# Search for a target isotopically pure lattice thermal conductivity at 300 K among crystals of space group Imm2 that contain arsenic

Which of 12 crystals of space group Imm2 that contain arsenic has an isotopically pure lattice thermal conductivity at 300 K of 9 W/(m K), to within 1 W/(m K)? The isotopically pure lattice thermal conductivity at 300 K is obtained candidate by candidate from PBEsol calculations in VASP 6.6.1. For each candidate, the mean atomic mass is available in advance:

```
candidate   mean atomic mass (u)
B3SbAsP                       43
AlGaInAs3                     73
In5Sb3As2                    109
AlGa2Sb2As                    81
AlGa2AsP2                     51
Ga5As4P                       68
In5As4P                       90
AlGa2As3                      65
Al2Ga3As5                     64
Al3AsP2                       36
Al3AsPN                       33
Al2GaAs3                      58
```

For crystals of space group Imm2 that contain arsenic, previous results show a lower isotopically pure lattice thermal conductivity at 300 K in most cases where the mean atomic mass is higher. This relation directs the search.

The search begins with In5As4P, whose isotopically pure lattice thermal conductivity at 300 K comes out as 21 W/(m K).

A result above the target calls for a crystal with a higher mean atomic mass. The next candidate, In5Sb3As2 (109 u), gives 9 W/(m K).

The result matches the target of 9 W/(m K) within the tolerance, so this is the crystal that was looked for.